# The minimum direct gap of Te (P3_121) as a function of the strain along [0001] under uniaxial stress

For Te (P3_121), we look for the strain along [0001] under uniaxial stress that brings the minimum direct gap to 1.184 eV, allowing a tolerance of 0.010 eV. Each run is an rMGGAC calculation in VASP 6.6.1. The crystal structures used here had been relaxed beforehand with HSE06. Keep in mind that runs are possible at -1, -0.5, 0, +0.5 and +1 % and at no other settings.

Our starting point is 0 %. There the result is 1.248 eV. This is too high, and a single run does not tell us which way to go, so we make a second run at +0.5 %. It gives 1.183 eV. This value is close enough to the target, so the search is finished.